Tuning the biaxial strain in the (010) plane to reach a chosen mean nearest-neighbour distance in CuAsS (Pnma)

Which biaxial strain in the (010) plane brings the mean nearest-neighbour distance of CuAsS (Pnma) to 2.298 Å? We accept anything within 0.001 Å. To find out, we run PBE in GPAW. The catch is that runs exist for -1, -0.5, 0, +0.5 and +1 % and for nothing in between.

The first run is at 0 %. It gives 2.302 Å. Right now we are too high. From physics, stretching a crystal usually moves its atoms apart. So the next run should use −1 %. That run gives 2.295 Å.

From a straight line through the last two runs, the target sits at roughly −0.57 %. Running at −0.5 %, the closest option, gives 2.299 Å. This meets the target 2.298 Å within the tolerance. No more runs are needed.